Among 14 crystals of space group P2/m, the aim is one with a mean nearest-neighbour distance of 2.556 Å, give or take 0.030 Å. The mean nearest-neighbour distance is calculated with PBE in VASP for one candidate after another.

Each candidate comes with a known mean atomic mass, shown in the following table.

```
candidate   mean atomic mass (u)
Co5Ru                       66.0
TaNb2VO8                    45.5
NbW2MoSi8                   65.1
Zn3Pt4Sn3                  133.3
HfTaNb2N4                   75.2
ZnCu7                       63.8
AlW3                       144.6
Si3Ge                       39.2
ZrW2Mo                     138.7
CoNiRu2Si8                  45.4
Nb3VO8                      38.1
NbMoTe2Se2                 100.3
CsK3Cd4Sb4                  98.9
TaSbSe5                     99.7
```

For crystals of space group P2/m, earlier calculations suggest that the mean nearest-neighbour distance is mostly larger when the mean atomic mass is higher. The choice of candidates follows that trend.

A calculation for ZrW2Mo opens the search and yields 2.766 Å. Since the value is above the target, TaSbSe5 follows, its mean atomic mass of 99.7 u being lower. It returns 2.566 Å. This is the crystal the search was looking for, found after two runs.